Our target is a Drude plasma energy of 3.877 eV for Ti (hcp), within 0.020 eV. We vary the biaxial strain in the (0001) plane and calculate each setting with PBEsol in VASP. Here the calculation accepts only a few settings, namely -3.6, -2.4, -1.2 and 0 %.

At 0 %, our first run yields 3.960 eV. Our first choice is the setting at one end of the range, and the result is too high. Only one side is left to search. We continue with -2.4 %, which gives 3.823 eV. If we draw a straight line through the last two results, it hits the target near -1.5 %. At -1.2 %, the nearest setting, we obtain 3.907 eV. The target, 3.877 eV, lies between the results for -2.4 % and -1.2 %, but neither is within the tolerance. The closest is -1.2 %, with 3.907 eV. A straight line between the two results reaches the target at about -1.6 %.

The table below lists every run described above, in the order in which we made them.

| strain (%) | Drude plasma energy (eV) |
|---|---|
| 0 | 3.960 |
| -2.4 | 3.823 |
| -1.2 | 3.907 |